The search concerns 10 crystals that contain cobalt, of which one with a density of states near the Fermi level of 0.728 states/eV per atom (within 0.050 states/eV per atom) is wanted. Each density of states near the Fermi level is calculated separately with PBE in SIESTA 5.4.2. Prior to these calculations, the structures had been relaxed with PBEsol. For every candidate, the mean atomic mass is already available, as listed below.

```
candidate           mean atomic mass (u)
ZrCo2PbO6 (P4/mmm)                    51
TaCo4Mo (F-43m)                       85
GaCo (CsCl type)                      64
FeCo3 (Cu3Au type)                    58
Al3Co2Ru (P4/mmm)                     50
CoCu3Pt3 (Imm2)                      119
CoNi2Si6 (P-3m1)                      38
MnGaCo2 (Heusler)                     61
Co3W (Cu3Au type)                     90
HfCo4Mo (F-43m)                       85
```

Earlier results for crystals that contain cobalt show that a higher mean atomic mass mostly goes with a higher density of states near the Fermi level. This is used to guide the choice. The first candidate is HfCo4Mo, for which a density of states near the Fermi level of 1.616 states/eV per atom is obtained. Too high a value is obtained, so the search moves to a lower mean atomic mass. For CoNi2Si6, with 38 u, the result is 0.169 states/eV per atom. The last two results, joined by a straight line, suggest a mean atomic mass of about 56 u. Among those left, FeCo3 (58 u) is closest, and it gives 1.006 states/eV per atom. From a linear estimate through the last two results, the target corresponds to a mean atomic mass of about 51 u. The closest remaining candidate is ZrCo2PbO6, with 51 u, which yields 0.473 states/eV per atom. No crystal was found. To reach 0.728 states/eV per atom, a mean atomic mass between 51 u and 58 u would be required according to the results and the search rule, and no untried candidate has one. The value for ZrCo2PbO6, 0.473 states/eV per atom, came closest.